So for ZrO2 (P4_2/nmc), we're looking for the share of Zr replaced by Ti where the band gap comes out at 3.779 eV, within 0.080 eV. The runs are MS2, done in VASP 6.6.1. We didn't relax the structures in this step. They'd been relaxed with PBEsol before. We can't pick any setting we like. We can run at 0, 25, 50, 75 and 100 %, and only there.

At 50 %, the result is 3.534 eV. That's our starting point. We're below the target. Which way to move? One run can't say. So we try 75 %, and get 2.940 eV. Wrong way. Other side, then: 0 %. There we get 4.403 eV. The straight line through the last two results reaches the target near 32 %. So next is 25 %, the closest we have. That gives 3.788 eV. This one is within the tolerance. So we are finished. It took four runs.

The table below lists every run so far, in order.

<table>
<tr><th>share replaced (%)</th><th>band gap (eV)</th></tr>
<tr><td>50</td><td>3.534</td></tr>
<tr><td>75</td><td>2.940</td></tr>
<tr><td>0</td><td>4.403</td></tr>
<tr><td>25</td><td>3.788</td></tr>
</table>